Runs with PBEsol in VASP 6.6.1 are used to locate the pressure at which the mean nearest-neighbour distance of WO3 (P6/mmm) equals 1.869 Å, within 0.002 Å. The calculations can be done at 0, 5, 10, 15 and 20 GPa and at no other settings.

Run 1, at 0 GPa, gives 1.906 Å. So far the value is too high. The next run uses 10 GPa, chosen because pressure usually brings the atoms closer together. It gives 1.881 Å. The last two runs, joined by a straight line, put the target near 14.8 GPa. At 15 GPa, the nearest setting, the result is 1.870 Å. That meets the target 1.869 Å within tolerance. Search stopped after three runs.